### CeIr5 (P6/mmm): setting the lattice parameter c by pressure

Using MACE with MACE-MPA-0, we look for the pressure at which the lattice parameter c of CeIr5 (P6/mmm) comes to 4.3189 Å, to within 0.0040 Å. Sampling is restricted to 0, 5, 10, 15 and 20 GPa, with nothing in between.

With 0 GPa as the starting point, the value is 4.3619 Å.

Next is 5 GPa, chosen because pressure usually shortens the lattice parameters and the value so far is too high. It gives 4.3405 Å.

From the last two results, a straight line suggests roughly 10.0 GPa. The nearest choice is 10 GPa, which gives 4.3208 Å.

This falls within the tolerance, so the search for 4.3189 Å ends with three runs.